For Kr (fcc), the pressure giving a band gap of 9.627 eV (within 0.030 eV) is determined by a series of HISS runs in the unnamed plane-wave code. The crystal structures had been relaxed beforehand with HSE06+D3. Calculations are available for 0, 2, 4, 6 and 8 GPa only.

Starting at 0 GPa, a value of 9.284 eV is obtained. The first run was made at the extreme setting and gave a value that is too low, so only settings on one side remain. The next run, at 2 GPa, gives 9.486 eV.

A linear estimate from the last two runs places the target at about 3.4 GPa, so the nearest available setting, 4 GPa, is used. It gives 9.630 eV. With this, the tolerance is satisfied. In total, three runs were made.

Each run described above is listed in the table, in order of execution.

```
pressure (GPa),band gap (eV)
0,9.284
2,9.486
4,9.630
```